The aim is to find the biaxial strain in the (0001) plane at which ZnS (R3m) has a volume per atom of 19.57 Å³, to within 0.02 Å³. Runs are made with Stillinger-Weber in LAMMPS. The calculations are limited to -3, -2, -1 and 0 %, and no other settings are possible.

A first calculation at 0 % gives 19.75 Å³.
The value so far is too high. Since stretching a crystal usually gives it more volume, the next setting should lie on the side that corrects this, so the next run uses -2 %. It gives 19.44 Å³.
Drawing a straight line through the last two points puts the target near -1.2 %. We run at -1 %, the closest setting, and get 19.58 Å³.
Since this lies within the tolerance, the setting is accepted and the search ends.